# Which of the crystals of three elements reaches a wanted volume per atom

Which of 16 crystals of three elements has a volume per atom of 30.8 Å³, within 0.8 Å³? I calculate the volume per atom with PET-MAD-S 1.6+D3(BJ) in UPET, one candidate at a time.

I already have the mean atomic mass for every candidate, as listed here.

| candidate | structure | mean atomic mass (u) |
|---|---|---|
| Sb2Te2Se | C2/m | 115.5 |
| GaIn5As6 | P-4m2 | 91.1 |
| AlIn6As7 | R3m | 88.6 |
| Cs2PdCl6 | Fm-3m | 65.0 |
| KMgF3 | cubic perovskite | 24.1 |
| InAlN2 | Pna2_1 | 42.5 |
| Mg4Te3Se | R3m | 69.9 |
| RbLaF4 | R-3m | 50.1 |
| Ga8P5N3 | I-4m2 | 47.2 |
| YInN2 | R3m | 57.9 |
| ScAl2N3 | P-3m1 | 23.5 |
| ScGaN2 | P4/mmm | 35.7 |
| Cs2TeBr6 | Fm-3m | 97.0 |
| CdZnS2 | P3m1 | 60.5 |
| SrTiO3 | I4/mcm | 36.7 |
| Mg3Se2S | P3m1 | 43.8 |

In earlier results for crystals of three elements, the volume per atom mostly rises with the mean atomic mass, so a higher mean atomic mass points to a larger volume per atom. I picked candidates on that basis.

ScAl2N3 comes first, and its volume per atom is 10.9 Å³. That is too low, so I take a crystal with a higher mean atomic mass next: GaIn5As6, with 91.1 u. It gives 27.0 Å³. A linear estimate gives a mean atomic mass of about 107.1 u. The nearest remaining candidate is Sb2Te2Se with 115.5 u, and its result is 30.8 Å³. It matches the target of 30.8 Å³, so the search ends with this crystal.